Problem: for CdZnS2 (P-4m2), which biaxial strain in the (001) plane brings the mean nearest-neighbour distance to 2.4028 Å within 0.0010 Å? Each trial is a PBE calculation in VASP. The search is restricted to -4.5, -3, -1.5 and 0 %, since no other settings can be run.

We begin at 0 % and obtain 2.4224 Å. With the value too high and given that stretching a crystal usually moves its atoms apart, the search moves to -1.5 %. Result: 2.4128 Å. A straight line through the last two runs reaches the target at about -3.1 %. The nearest available setting is -3 %, which gives 2.4033 Å. The result meets the target 2.4028 Å within the tolerance, so no further run is needed.

The table below collects each run in turn, from first to last.

```
strain (%)  mean nearest-neighbour distance (Å)
0                                        2.4224
-1.5                                     2.4128
-3                                       2.4033
```